Which biaxial strain in the (100) plane brings the band gap of AgGaS2 (I-42d) to 2.25 eV, give or take 0.01 eV? Runs with HSE06 in VASP settle it. These calculations start from structures that had already been relaxed with r2SCAN. The available runs cover 0, +1.2, +2.4 and +3.6 % and nothing in between.

The search opens at 0 %, where the result is 2.28 eV.

An extreme setting was tried first, and the result was too high. The settings on the far side of it do not exist, so the search turns to +1.2 %. This run gives 2.24 eV.

This result falls inside the tolerance, and the search stops here.

An interpolation between the runs places exactly 2.25 eV near +0.90 %.